Search over biaxial strain in the (001) plane for a chosen Fermi velocity in Si2GeC (P-4m2)

For Si2GeC (P-4m2), the biaxial strain in the (001) plane giving a Fermi velocity of 4.4 ×10⁵ m/s within 0.1 ×10⁵ m/s is sought by calculation (LDA (VWN), FLEUR). Geometries come from an earlier relaxation with PBE. Settings that can be run are limited to -2, -1, 0 and +1 %.

First run at 0 %: 4.8 ×10⁵ m/s. With the value too high and only one run so far, the next run is at −2 %. It gives 5.8 ×10⁵ m/s.

The last two runs, joined by a straight line, put the target near +0.8 %. At +1 %, the nearest setting, the result is 4.4 ×10⁵ m/s. The target was 4.4 ×10⁵ m/s, and this result is within tolerance. Done.